For FeNi (P4/nmm), we search for the biaxial strain in the (110) plane that gives a strain normal to the plane of -3.1 %, within 0.3 %, using PBE as implemented in VASP. We compute this quantity only at -2, -1, +1 and +2 %.

The first run, at -2 %, gives 3.0 %.

Because a crystal that is stretched in a plane usually gets thinner across it and the present value is too high, we choose -1 % as the next setting. It gives 1.5 %.

Drawing a straight line through the two latest results places the target at about +2.1 %. At the nearest setting, +2 %, we find -3.0 %.

This result lies within the tolerance, and the search ends.